Target: an in-plane stress of 0.83 GPa for GeSnSeS (R3m), with a tolerance of 0.20 GPa. We vary the biaxial strain in the (0001) plane and calculate each case with LDA in CP2K 2026.2. The available runs are at -2, -1, +1 and +2 % only.

The first run, at −2 %, gives −1.96 GPa. The value so far is too low. Since more stretching needs more tensile stress, the next setting to try is +1 %, and it gives 0.96 GPa. That is inside the tolerance. No further runs are needed. Exactly 0.83 GPa lies, by interpolation, at about +0.87 %.